## Search for a target ionisation energy among films that contain tellurium

Calculations with LDA in GPAW 26.7.0, made for one candidate at a time, are used to identify which of 10 films that contain tellurium has an ionisation energy of 4.92 eV, within 0.04 eV. For each candidate, the band gap is known from earlier calculations and is given here.

| candidate | crystal structure | film | band gap (eV) |
|---|---|---|---|
| SnPbTe2(11-20) | R-3m | 8.9 Å | 0.53 |
| GaInTe2(11-20) | R-3m | 4.2 Å | 0.39 |
| CdPbTeSe(11-20) | R3m | 8.5 Å | 0.82 |
| Cd2TeS(11-20) | P3m1 | 8.6 Å | 1.48 |
| TlBiTeSe(11-20) | R3m | 8.7 Å | 0.73 |
| InCuTe2(110) | I-42d | 4.3 Å | 0.93 |
| Bi3SbTe4S2(010) | Cm | 8.4 Å | 0.38 |
| Bi2TeO2(100) | I4/mmm | 3.9 Å | 0.82 |
| AgInTe2(110) | I-42d | 9.0 Å | 1.01 |
| Zn2TeSe(11-20) | P3m1 | 4.1 Å | 2.68 |

Earlier results for films that contain tellurium show that those with a larger band gap mostly have a higher ionisation energy, and this guides the choice.

First in line is Cd2TeS(11-20). Its calculated ionisation energy is 5.75 eV. Since the result exceeds the target, the next candidate is Bi3SbTe4S2(010), with a smaller band gap of 0.38 eV. Its result is 4.83 eV. A straight line through the last two results places the target at a band gap of about 0.49 eV. Of the remaining candidates, SnPbTe2(11-20) comes closest (0.53 eV), and it gives 4.74 eV. The rule of thumb fails for SnPbTe2(11-20), whose result moved away from the target, indicating that the band gap does not account for everything. More candidates follow. Since the result falls short of the target, the next candidate is CdPbTeSe(11-20), with a larger band gap of 0.82 eV. Its result is 4.93 eV. In total four runs were needed to find the crystal that was looked for.